### The biaxial strain in the (001) plane at which Si2GeSn (P-4m2) reaches a target volume per atom

For Si2GeSn (P-4m2), we search for the biaxial strain in the (001) plane that gives a volume per atom of 24.815 Å³ within 0.030 Å³. The calculations use MACE-MPA-0 in MACE 0.3.16. The available settings are -1.5, -0.75, 0, +0.75 and +1.5 %, and no others.

A first calculation at -0.75 % gives 24.381 Å³. The value so far is too low. Since stretching a crystal usually gives it more volume, the next run moves to 0 %, which gives 24.545 Å³. The last two runs, joined by a straight line, point to about +1.23 %. At +1.5 %, the nearest available setting, the result is 24.883 Å³. Between 0 % and +1.5 % the result passes the target, so we run at +0.75 % next. This gives 24.712 Å³. Since +0.75 % and +1.5 % are adjacent settings whose results lie on either side of 24.815 Å³, and neither lies within the tolerance, the search stops here. It reports +1.5 % as the closest, with 24.883 Å³, and estimates from a straight line that the target corresponds to about +1.20 %.